Among 13 crystals that contain rubidium, one is to be found whose transverse speed of sound equals 1.6 km/s within a tolerance of 0.1 km/s. The candidates are calculated one after another, with PET-MAD-S 1.6 in UPET 0.3.1. The search is guided by the mean atomic mass, which is known for each candidate and given in the table below.

```
candidate          mean atomic mass (u)
RbLuF4 (R-3m)                      56.1
RbZnBi (P4/nmm)                   119.9
Cs4RbF5 (C2/m)                     71.2
RbTe2Se6 (R-3m)                    90.5
RbKAlAgF6 (F-43m)                  37.3
RbLi2Au3 (P-3m1)                  115.0
Rb2Mg2SbP (P4mm)                   62.0
Rb2ClF (P4/mmm)                    56.3
CsRbBr2 (R-3m)                     94.5
CsRbF2 (R-3m)                      64.1
RbCu4Te3 (P4/mmm)                  90.3
RbKAs2F12 (P-1)                    31.4
Rb3NaH4 (C2)                       35.4
```

For crystals that contain rubidium, earlier results indicate that the transverse speed of sound is mostly lower where the mean atomic mass is higher. This trend is used in choosing the next candidate. Rb2Mg2SbP is calculated first. The result is 2.3 km/s. A value above the target calls for a crystal with a higher mean atomic mass. The choice falls on RbLi2Au3 (115.0 u), which yields 1.3 km/s. A straight line through the last two results puts the target at a mean atomic mass of about 99.1 u. Of the remaining candidates, CsRbBr2 comes nearest (94.5 u), and it gives 1.4 km/s. Since the result falls short of the target, the next candidate should have a lower mean atomic mass. Cs4RbF5 is chosen (71.2 u), and 1.6 km/s is obtained. This crystal is therefore the one sought, and the search is ended.